A target band gap among films that contain tin

Among 10 films that contain tin, I looked for one with a band gap of 2.9 eV, give or take 0.1 eV. Each candidate was calculated separately with r2SCAN in the unnamed code.

Earlier calculations give the following mean nearest-neighbour distance for the candidates:

| candidate | crystal structure | film | mean nearest-neighbour distance (Å) |
|---|---|---|---|
| CaRu4Sn6(001) | I-42m | 14.7 Å | 2.671 |
| LaNi2SiSn(100) | I4mm | 4.3 Å | 2.390 |
| Ba2SnPbO6(100) | I4/m | 8.9 Å | 2.154 |
| Sn2SeS(11-20) | R-3m | 8.4 Å | 2.667 |
| Ba2Sn3O8(110) | C2/m | 5.7 Å | 2.112 |
| CaSnO3(11-20) | R-3 | 11.0 Å | 2.079 |
| Mg2SnS3(010) | Immm | 5.5 Å | 2.527 |
| AuSn2(100) | Pbca | 3.5 Å | 2.705 |
| Sr2SnBiP2(110) | P4mm | 12.6 Å | 2.685 |
| AgSnBi(11-20) | R-3m | 4.5 Å | 2.831 |

The earlier results for films that contain tin point to a trend: a larger mean nearest-neighbour distance mostly goes along with a smaller band gap. That's what guides the choice here. The first calculation is for AuSn2(100). It gives 0.0 eV. That's too low, so next is a crystal with a smaller mean nearest-neighbour distance: CaSnO3(11-20), at 2.079 Å. It gives 2.9 eV. It's within the tolerance, so this is the one. Total: two runs.